For Si2GeSnO8 (Immm), we search for the strain along [100] under uniaxial stress that brings the density to 5.635 g/cm³, within 0.004 g/cm³. Each run uses r2SCAN in VASP 6.6.1. Only the settings -2, -1, 0, +1 and +2 % are available for a run, and the search stays within them.

At 0 %, the first calculation yields 5.627 g/cm³. At this point the value is too low. The next run uses -2 %, because stretching a crystal usually lowers its density, and it gives 5.669 g/cm³. Between -2 % and 0 % the value crosses the target, so we calculate at -1 % next and find 5.648 g/cm³. The search ends without a setting that fits. The results for the neighbours -1 % and 0 % enclose the target of 5.635 g/cm³, but each misses it by more than the tolerance. The best available choice is 0 %, which gives 5.627 g/cm³, while a straight line between the two points reaches 5.635 g/cm³ at about -0.4 %.